# What pressure gives Ga2FeTe4 (P-42m) the volume per atom we are after

At what pressure does the volume per atom of Ga2FeTe4 (P-42m) reach 29.8 Å³, to within 0.2 Å³? Calculations with PBE in Quantum ESPRESSO answer the question. Any answer has to come from a short list, since runs are available at 0, 1.5, 3 and 6 GPa and nowhere in between.

A first calculation at 6 GPa comes out at 27.1 Å³. So far the value is too low. Since pressure lowers the volume per atom, the next setting to try is 3 GPa, which gives 28.8 Å³. The linear estimate from the two latest runs is about 1.2 GPa. Running at 1.5 GPa, the nearest possible setting, gives 29.9 Å³. This falls within the tolerance of the target, and the search ends after three runs.